The aim is to find which of 14 crystals that contain cobalt has a maximum zone-centre phonon frequency without LO shift of 234.73 cm⁻¹, within 8.00 cm⁻¹. The maximum zone-centre phonon frequency without LO shift is calculated for one candidate at a time, with PET-OMat-S in UPET 0.3.1.

The mean nearest-neighbour distance of each candidate is known from earlier calculations. The following table lists these values.

| candidate | structure | mean nearest-neighbour distance (Å) |
|---|---|---|
| ZrInCoAu | P4mm | 2.794 |
| MnFe2CoNi8 | P4/mmm | 2.488 |
| MnFeCoNi | Pmm2 | 2.445 |
| Ta4Co4NiRu | P4/mmm | 2.607 |
| NbGaCo2 | P4/mmm | 2.541 |
| CoNi6Pt | P4/mmm | 2.486 |
| CoMoSi | half-Heusler | 2.401 |
| Mn3Co3AsP2 | P-62m | 2.303 |
| Fe3Co7 | P3m1 | 2.468 |
| CoNi3Si3Ge | Pm | 2.299 |
| Co2NiPt | Pmmm | 2.465 |
| Co5NiCu2 | P4/mmm | 2.473 |
| Co5Ni4 | I4/mmm | 2.461 |
| CoNiB2 | Pmc2_1 | 1.959 |

Among crystals that contain cobalt, a larger mean nearest-neighbour distance mostly goes with a lower maximum zone-centre phonon frequency without LO shift, as earlier results show. The search uses this to choose the next candidate.

The first calculation is for Ta4Co4NiRu. It yields a maximum zone-centre phonon frequency without LO shift of 208.12 cm⁻¹. Since the result is too low, NbGaCo2 is chosen next for its smaller mean nearest-neighbour distance of 2.541 Å. It yields 229.46 cm⁻¹. This value is within the tolerance. The search thus ends after two runs with this crystal.